The question addressed here is what biaxial strain in the (001) plane gives AsF5 (I4/m) a density of 3.61 g/cm³, to within 0.01 g/cm³. Each step is a calculation with rev-vdW-DF2, carried out in VASP. The available settings are limited to -0.5, 0, +0.5 and +1 %.

Starting at 0 %, the value obtained is 3.66 g/cm³.
It is known that stretching a crystal usually lowers its density. As the value at this point was too high, +1 % was chosen next and returned 3.58 g/cm³.
A straight line through the last two runs reaches the target at about +0.63 %. The nearest available setting is +0.5 %, which gives 3.62 g/cm³.
The result falls within the tolerance, which completes the search.

The following table sets out each of these runs in turn, from first to last.

| strain (%) | density (g/cm³) |
|---|---|
| 0 | 3.66 |
| 1 | 3.58 |
| 0.5 | 3.62 |